This search looks for a band gap of 1.62 eV, within 0.10 eV, among 11 films that contain tin. Each candidate is calculated in turn, using HSE06 in the unnamed plane-wave code.

For each candidate, the mean nearest-neighbour distance is known from earlier calculations. The table shows these values.

| candidate | crystal structure | film | mean nearest-neighbour distance (Å) |
|---|---|---|---|
| CaSnO3(10-11) | R-3 | 18.2 Å | 2.076 |
| Zn2GeSnAs4(100) | I-4 | 8.6 Å | 2.449 |
| Ba2Sn3O8(110) | C2/m | 11.4 Å | 2.108 |
| Ag2SnTe2Se(010) | Cmc2_1 | 6.7 Å | 2.682 |
| GeSn4Te5(100) | I4 | 19.7 Å | 2.908 |
| Ag2SnSeS2(100) | Cmc2_1 | 12.2 Å | 2.432 |
| Sr2SnO4(110) | Cmce | 10.4 Å | 2.129 |
| CdSnO3(11-20) | R3c | 11.1 Å | 2.053 |
| MgSn2Pb2Se5(010) | Imm2 | 12.0 Å | 2.746 |
| Sn2Te5(100) | C2/m | 17.5 Å | 2.842 |
| Cd2SiSnP4(100) | I-4 | 8.6 Å | 2.362 |

For films that contain tin, earlier results link the two properties. Those with a larger mean nearest-neighbour distance mostly have a smaller band gap. The next candidate is chosen on this basis. The first candidate is CdSnO3(11-20). Its band gap comes out as 2.23 eV. Too high. We pick a candidate with a larger mean nearest-neighbour distance, Sr2SnO4(110) (2.129 Å). The result is 3.79 eV. Against the rule of thumb, Sr2SnO4(110) moved away from the target. Other factors than mean nearest-neighbour distance matter too. We go on. Since the last result was too high, a candidate with a larger mean nearest-neighbour distance was taken. For Ag2SnTe2Se(010) (2.682 Å), 1.66 eV was obtained. The search is complete. This is the crystal it was looking for.